**Matching a target band gap within crystals of space group C2/c**

Using HSE06@PBE in GPAW 26.7.0, we calculate the band gap of 15 crystals of space group C2/c one by one until one comes within 0.200 eV of 6.590 eV. We relaxed the structures with r2SCAN first and then ran the calculations on them.

Known mean atomic mass of the candidates:

```
candidate  mean atomic mass (u)
MgSiO3                       20
Mg3Al2N4                     20
K2Bi4S7                      88
MgSi2SnO6                    30
YTaO4                        56
Cd2P3I                       74
SiGe2                        58
K2P4S7                       33
AgSbS2                       73
Ge2SnO6                      40
ZnSi2SnO6                    34
CsGaS2                       67
Zn3Al2N4                     34
Na3BSe3                      45
NaMgBO3                      18
```

To choose among the candidates, we lean on earlier results for crystals of space group C2/c. In those, a higher mean atomic mass mostly came with a smaller band gap.

1. Starting with YTaO4, we get 5.993 eV.
2. The result is below the target, so we move to a lower mean atomic mass and try Ge2SnO6, at 40 u. It gives 4.194 eV.
3. Ge2SnO6 does not follow the rule of thumb: its result moved away from the target. So the mean atomic mass is not everything, and we continue. Since that falls short, we go for a lower mean atomic mass. MgSiO3, with a mean atomic mass of 20 u, gives 6.591 eV.

So this crystal matches within the tolerance, and the search stops here.